Pressure needed for a target volume per atom of ZrTi2VSi4 (Pmmm)

Task: set the pressure so that the volume per atom of ZrTi2VSi4 (Pmmm) is 13.959 Å³, within 0.060 Å³. Method: PET-OMAD-S. Program: UPET 0.3.1. Calculations can be done at 0, 3, 6 and 12 GPa and at no other setting.

First run at 12 GPa. Result: 13.475 Å³. The value is too low. We know that pressure lowers the volume per atom. So we move to 6 GPa. The result is 13.974 Å³. This matches 13.959 Å³ within the tolerance. The search stops after two runs. Interpolating between runs, the setting for exactly 13.959 Å³ is about 6.18 GPa.